Here is how I found the biaxial strain in the (001) plane at which K2S3 (Cmc2_1) has a mean nearest-neighbour distance of 2.513 Å, to within 0.001 Å. All runs were done with PET-OMAD-S in UPET 0.3.1. Runs are possible only at -3, -1.5, 0, +1.5 and +3 %, so that is the set of settings to choose from.

The first run, at −3 %, gave 2.493 Å. The value so far was too low, and since stretching a crystal usually moves its atoms apart, the next setting had to lie on the side that corrects this. I chose 0 %, which gave 2.508 Å. A linear estimate from the last two runs gives roughly +1.0 %, and since +1.5 % is the nearest available setting, I ran that and obtained 2.513 Å. Since this lies within the tolerance, the search was complete after three runs.